## Finding a crystal with a given formation energy among crystals of four elements

Among 10 crystals of four elements, we look for one with a formation energy of -2.693 eV/atom ± 0.100 eV/atom. Candidates are calculated one by one with PBEsol in the unnamed code. Each candidate's mean nearest-neighbour distance is already available from earlier calculations, as shown here.

| candidate | mean nearest-neighbour distance (Å) |
|---|---|
| NaLiAl2O4 (C2/m) | 1.988 |
| TiTaIrMo (F-43m) | 2.714 |
| Zr2SiGeO8 (Imm2) | 1.859 |
| Ru2SnPb3O9 (P4/mmm) | 2.133 |
| WMoSiGe (P3m1) | 2.507 |
| Co3PdSi2Ge2 (Pm) | 2.304 |
| MnFe2Ni5Pd4 (Pmm2) | 2.555 |
| Al2InAsP2 (Cm) | 2.406 |
| BaCaNb2O6 (P4/mmm) | 2.166 |
| Co2PdIrSi4 (Pm) | 2.308 |

In earlier results on crystals of four elements, the formation energy was mostly higher for those with a larger mean nearest-neighbour distance. This trend guides the choice.

1. For Co3PdSi2Ge2, the first candidate, the calculated formation energy is -0.464 eV/atom.
2. This is too high, so the next candidate has a smaller mean nearest-neighbour distance: Zr2SiGeO8, at 1.859 Å. It gives -2.722 eV/atom.

The result meets the target, so this crystal ends the search.